# Determination of the share of Sr replaced by Ba that sets the lattice parameter c of Sr3CdFe2O6 (C2/m)

Calculations with PBE in VASP determine which share of Sr replaced by Ba brings the lattice parameter c of Sr3CdFe2O6 (C2/m) to 6.826 Å, within 0.010 Å. For this search, runs are limited to 0, 33.3, 66.7 and 100 %.

The search starts at 66.7 %, which gives 6.940 Å.

The result exceeds the target, and one run gives no direction. The second run, at 0 %, yields 6.763 Å.

Fitting a straight line to the last two results puts the target near 24 %. The run is made at 33.3 %, the nearest available setting, and gives 6.823 Å.

With this result inside the tolerance of the target, the search is complete.